One candidate at a time, MACE-MPA-0 calculations in MACE 0.3.16 give the elastic constant C44 of 13 crystals that contain niobium, until one reaches 57 GPa within 6 GPa.

Each candidate's volume per atom, as obtained in earlier calculations, is given in the table.

```
candidate           volume per atom (Å³)
NbGeO4 (R-3m)                       10.6
TaNbO4 (P-42_1m)                    12.1
Nb4MoCN4 (P3m1)                     10.9
Ba3Nb2SnO9 (P-3m1)                  16.2
HfNbGe2O8 (P422)                    10.3
SrNbSeO2 (P4/mmm)                   17.7
HfTaNbC3 (I4mm)                     11.7
Ti3Nb2N5 (R-3m)                     10.1
Nb3CS2 (P-3m1)                      14.4
TaNbCo6 (Fm-3m)                     12.2
TaNbCo6 (P4/mmm)                    12.2
TiNbVCo9 (P4mm)                     11.6
TaNb3C2N2 (R-3m)                    11.2
```

Among crystals that contain niobium, a larger volume per atom has mostly gone with a lower elastic constant C44 in earlier results. The search uses this as a guide.

We start with NbGeO4, which gives 126 GPa. Since the value exceeds the target, TaNbCo6 (Fm-3m) follows, with a larger volume per atom (12.2 Å³) and a result of 146 GPa. The result for TaNbCo6 (Fm-3m) runs against the rule of thumb and away from the target, showing that more than the volume per atom counts. The search goes on. To lower the result, Ba3Nb2SnO9 is chosen for its larger volume per atom of 16.2 Å³. It gives 33 GPa. Too low, so we move to a smaller volume per atom: Nb3CS2, with 14.4 Å³, gives 55 GPa. The result is within tolerance, and the search ends with this crystal after four runs.